### Strain along [11-20] under uniaxial stress as a route to a target volume per atom in Ge (P6_3/mmc)

To find the strain along [11-20] under uniaxial stress that brings the volume per atom of Ge (P6_3/mmc) to 22.891 Å³ within 0.010 Å³, runs with PBEsol in GPAW 26.7.0 are made at several settings. Runs could be performed at -1, -0.5, 0, +0.5 and +1 % and at no other settings.

The first run, at 0 %, gives 22.956 Å³. Here the value was too high, and stretching a crystal usually gives it more volume. The next setting chosen on that basis was -1 %, giving 22.820 Å³. On a straight line through the two latest results, the target falls at about -0.48 %, and the run at -0.5 %, the nearest available setting, gives 22.889 Å³. Since this is within the tolerance of the target value, the search was complete after three runs.